The aim was to find, among 11 crystals of four elements, a crystal with an effective hole mass of 1.64 mₑ within 0.07 mₑ. Calculations used PBEsol in GPAW, one candidate after another.

Earlier calculations give the minimum direct gap of every candidate. These values are listed below.

| candidate | structure | minimum direct gap (eV) |
|---|---|---|
| SrGeH2O4 | I-42d | 4.338 |
| BaZrAl2O6 | P4/mmm | 2.098 |
| BaAg2GeS4 | I-42m | 0.934 |
| NbTl3Se2S2 | Fmm2 | 1.494 |
| Ba2MgI2Cl4 | I4/mmm | 3.566 |
| Ba3ZrAl2O8 | Cm | 2.948 |
| Al3BAs2P2 | Pmm2 | 0.571 |
| ZnPbSeS | R3m | 1.416 |
| K2Hg3Sn2S8 | C2 | 1.848 |
| Cs2LiAgCl4 | P4mm | 3.279 |
| Al2GaIn2Sb5 | Cm | 0.409 |

For crystals of four elements, earlier results show that the effective hole mass is mostly larger where the minimum direct gap is larger. The search made use of this.

The first calculation, for BaAg2GeS4, gives 0.50 mₑ. To raise the result, we chose Ba3ZrAl2O8, whose minimum direct gap is larger (2.948 eV). This gives 1.68 mₑ. The result lies within the tolerance. This crystal is the one sought for a target of 1.64 mₑ, found after two runs.